The target is a maximum zone-centre phonon frequency without LO shift of 291 cm⁻¹ for GaInSbP (Pmm2), with a tolerance of 1 cm⁻¹. The biaxial strain in the (001) plane is varied, and each setting is calculated with PET-OMAD-S in UPET 0.3.1. Only the values -2, -1, 0, +1 and +2 % can be sampled in the calculations.

At 0 %, the first run gives 297 cm⁻¹. The result is above the target. A single run cannot show the direction, so the next run is at +1 %. It gives 294 cm⁻¹.

A straight line through the last two runs reaches the target at about +2.0 %. The nearest available setting is +2 %, which gives 291 cm⁻¹. This value is close enough to the target. The search is complete after three runs.